The question here is at which pressure the band gap of MgGe2PbN4 (Cm) reaches 1.434 eV, within 0.010 eV. We answer it with rSCAN calculations in VASP. Structure relaxation was done in an earlier step, using PBE. Only the following settings are available for runs: 0, 2.5, 5, 7.5 and 10 GPa.

We start at 0 GPa and get 1.619 eV.

With the first run at the end of the range already too high, every remaining candidate lies on one side. The workflow picks 2.5 GPa and obtains 1.545 eV.

We are getting closer but are not there yet, so we continue to 5 GPa and obtain 1.478 eV.

A straight line through the last two runs reaches the target at about 6.6 GPa. The nearest available setting is 7.5 GPa, which gives 1.430 eV.

This meets the target within the tolerance. The search took four runs in total.